### Si9GeC2 (P3m1): setting the density by varying the biaxial strain in the (0001) plane

The aim is to find the biaxial strain in the (0001) plane that brings the density of Si9GeC2 (P3m1) to 2.56 g/cm³, with a tolerance of 0.01 g/cm³. Runs were done with GFN1-xTB in tblite. Apart from 0, +0.75, +1.5 and +2.25 %, no settings are accessible to the runs.

The initial run was done at 0 % and yields 2.59 g/cm³. The value so far is too high. Since stretching a crystal usually lowers its density, the next run uses +1.5 %, which gives 2.53 g/cm³.

From a straight line through the two most recent results, the target should be met near +0.75 %. The run was made at +0.75 %, the nearest possible setting, giving 2.56 g/cm³. This falls within the tolerance, so the search is complete after three runs.